At what pressure does the maximum zone-centre phonon frequency without LO shift of Cd (hcp) reach 134.08 cm⁻¹, within 0.90 cm⁻¹? Calculations with PBE+D4 in the unnamed code answer this. The choice of setting is limited to 0, 1, 2, 3 and 4 GPa.

The first setting tried is 1 GPa. It yields 125.08 cm⁻¹. This is too low. With a single run the direction is unknown, so we test 0 GPa and get 120.03 cm⁻¹. A linear estimate from the last two points gives about 2.8 GPa. We run the closest available setting, 3 GPa, and get 134.16 cm⁻¹. The target is 134.08 cm⁻¹, and this result lies within the tolerance. We stop here.